At which share of B replaced by In does BAs (zinc blende) have a mean nearest-neighbour distance of 2.265 Å, to within 0.020 Å? We address this with PBEsol calculations in GPAW 26.7.0. The set of possible settings was limited to 0, 25, 50, 75 and 100 %.

We begin at 25 %. The result is 2.195 Å. The value falls short of the target. A second run at 0 % is needed to find the direction. It yields 2.068 Å. The last two runs suggest, on a straight line, a setting of about 39 %. The closest available choice is 50 %, which gives 2.270 Å. This is close enough to the target value of 2.265 Å. The search therefore ends.

All runs are collected in the following table. They appear in the order in which they were carried out.

```
share replaced (%)  mean nearest-neighbour distance (Å)
25                                                2.195
0                                                 2.068
50                                                2.270
```